Finding a crystal with a chosen mean nearest-neighbour distance among crystals of space group Cmc2_1 that contain germanium

Among 8 crystals of space group Cmc2_1 that contain germanium, I looked for one with a mean nearest-neighbour distance of 2.4603 Å, within 0.0200 Å. I calculated the mean nearest-neighbour distance with PBEsol in GPAW, one candidate at a time.

The table below gives the known mean atomic mass of every candidate.

```
candidate	mean atomic mass (u)
ZnGeO2	42.50
GeSnS2	63.86
Pd3PtSi2Ge2	89.47
GePbO2	77.96
Si3Ge2C	40.25
Ag2GeS3	64.09
Ag2GeTe3	111.86
Pd3PtGe4	100.61
```

I chose candidates using a trend from earlier results for crystals of space group Cmc2_1 that contain germanium. Within this group, a higher mean atomic mass is mostly accompanied by a larger mean nearest-neighbour distance. For the first candidate, ZnGeO2, I obtained 1.9098 Å. Since the result was too low, the next candidate needed a higher mean atomic mass. I chose Pd3PtGe4, with 100.61 u, and got 2.4844 Å. That is too high, so I moved to a crystal with a lower mean atomic mass: Pd3PtSi2Ge2, at 89.47 u. It gave 2.4560 Å. That matches the target of 2.4603 Å within the tolerance, which makes this crystal the one sought. The search took three runs.